Which of 12 crystals of space group R-3m has a minimum direct gap of 1.58 eV, within 0.06 eV? We calculate the minimum direct gap with PBE+D3(BJ) in CP2K, one candidate at a time.

Earlier calculations give the formation energy of each candidate. Here they are.

| candidate | formation energy (eV/atom) |
|---|---|
| AgBiS2 | -0.36 |
| NaBiS2 | -0.90 |
| LiSbO2 | -1.26 |
| RbIF2 | -1.94 |
| ZnPb3S4 | -0.61 |
| LiAsO2 | -1.26 |
| CsBiO2 | -1.26 |
| CsIF2 | -1.98 |
| NaAgCl2 | -1.24 |
| KIF2 | -1.92 |
| AgAsS2 | -0.18 |
| NaIF2 | -1.75 |

We can lean on earlier results for crystals of space group R-3m. In those, crystals with a higher formation energy mostly had a smaller minimum direct gap. The choice follows this trend. Our first calculation is for NaAgCl2. It gives 2.59 eV. We are above the target. So we look for a higher formation energy. AgBiS2, at -0.36 eV/atom, gives 1.11 eV. A linear estimate through the last two points gives a formation energy of about -0.64 eV/atom. Among the remaining crystals, ZnPb3S4 is nearest (-0.61 eV/atom). We get 0.42 eV. This is further from the target than before, even though ZnPb3S4 was chosen by the rule of thumb. Clearly the formation energy is not the only thing that matters. We keep going. We are below the target. So we look for a lower formation energy. NaBiS2, at -0.90 eV/atom, gives 1.56 eV. This is the crystal we were looking for.